### Adjusting the strain along [010] under uniaxial stress to set the mean nearest-neighbour distance of Al3Ga3As2P4 (Pmm2)

We sought the strain along [010] under uniaxial stress at which the mean nearest-neighbour distance of Al3Ga3As2P4 (Pmm2) reaches 2.402 Å, within 0.001 Å, using GFN1-xTB calculations in tblite 0.8.0. Runs can be carried out only at -1, 0, +1 and +2 %, with no intermediate settings.

At +1 %, the initial run returns 2.409 Å. So far the value is too high. It is known that stretching a crystal usually moves its atoms apart, and the search therefore continues with 0 %, for which we obtain 2.406 Å. A straight line through the last two runs reaches the target at about −1.3 %. The nearest available setting is −1 %, which gives 2.401 Å. The result lies close enough to 2.402 Å to fall within the tolerance, and no further runs are needed.